The aim is to find the strain along [100] under uniaxial stress that brings the maximum zone-centre phonon frequency without LO shift of LiGaO2 (P4/mmm) to 668.46 cm⁻¹ within 0.70 cm⁻¹, using PBEsol calculations performed in VASP 6.6.1. The available runs are restricted to the settings -3.6, -2.4, -1.2 and 0 %.

The initial run is made at 0 % and gives 677.91 cm⁻¹. Because the initial run was made at the extreme setting and its value was too high, the search could continue in one direction only. At -1.2 % the value is 672.87 cm⁻¹. Drawing a straight line through the two most recent results gives about -2.2 % for the target. The run at -2.4 %, the nearest available setting, gives 668.66 cm⁻¹. With this result the target of 668.46 cm⁻¹ is met within the tolerance, and the search ends.